## Tuning the density of TaAl2Ni (I4/mmm) by pressure

Problem: for TaAl2Ni (I4/mmm), which pressure brings the density to 8.437 g/cm³ within 0.020 g/cm³? Each trial is an optB88-vdW calculation in SIESTA 5.4.2. We may compute the crystal at 0, 1.5, 3, 4.5 and 6 GPa and at no other setting.

At 3 GPa, the first run gives 8.293 g/cm³. Because pressure raises the density, a result that is too low calls for 4.5 GPa next. It gives 8.370 g/cm³.

By a straight line through the last two runs, the target lies at about 5.8 GPa. Running 6 GPa, the closest available, yields 8.444 g/cm³. The result meets the target 8.437 g/cm³ within the tolerance, so no further run is needed.